At what share of P replaced by N does the density of AlGa2InP4 (P-42m) reach 5.069 g/cm³, within 0.070 g/cm³? Calculations with MACE-MPA-0 in MACE 0.3.16 answer this. The choice of setting is limited to 0, 25, 50 and 75 %.

The first run, at 50 %, gives 4.646 g/cm³. The value is too low, and one point gives no direction. A second run at 0 % gives 3.769 g/cm³. Assuming a straight line through the last two runs, the target falls at about 74 %. The nearest setting, 75 %, gives 5.103 g/cm³. The target is 5.069 g/cm³, and this result lies within the tolerance. We stop here.